Candidates from crystals of three elements for a required mean nearest-neighbour distance

The task is to pick out, from 11 crystals of three elements, a crystal whose mean nearest-neighbour distance is 2.00 Å within 0.04 Å. Candidates are run one after another with PET-OMat-S in UPET 0.3.1. Known mean atomic mass for all candidates:

```
candidate              mean atomic mass (u)
YGa3N4 (Pm)                            44.3
Al2FeCo3 (P-3m1)                       47.8
AgBiO3 (R-3)                           73.0
PrAuSn (P6_3/mmc)                     152.2
HfCoSb (half-Heusler)                 119.7
CrFeTe2 (Imm2)                         90.8
ScNbSi2 (Pmn2_1)                       48.5
K3I2Br (P-3m1)                         75.2
ZnCo3N (Pm-3m)                         51.2
CuAuCl2 (P3m1)                         82.9
Ag2Pt3Ru5 (Cmmm)                      130.6
```

In earlier results for crystals of three elements, a larger mean nearest-neighbour distance was mostly found together with a higher mean atomic mass. This steers the choice. Began with Al2FeCo3 and got 2.45 Å. Too high, so next a crystal with a lower mean atomic mass: YGa3N4 (mean atomic mass 44.3 u), which gives 1.99 Å. This is the crystal sought (target 2.00 Å). Search stopped after two runs.